For BaF2 (fluorite), which pressure gives a shortest interatomic distance of 2.371 Å, within 0.020 Å? We answer this with calculations in the unnamed code, using PBEsol. Calculations can be run only at the following settings: -2, -1, 0, 3, 7, 15, 30, 50, 75 and 100 GPa.

A first calculation at 30 GPa yields 2.436 Å. The value so far is too high. Since pressure usually brings the atoms closer together, the next setting to try is 75 GPa, which gives 2.299 Å.

From the last two runs, a linear estimate places the target near 51.4 GPa. The run at 50 GPa, the nearest available, yields 2.364 Å. Since this is close enough to 2.371 Å, the search ends at this point.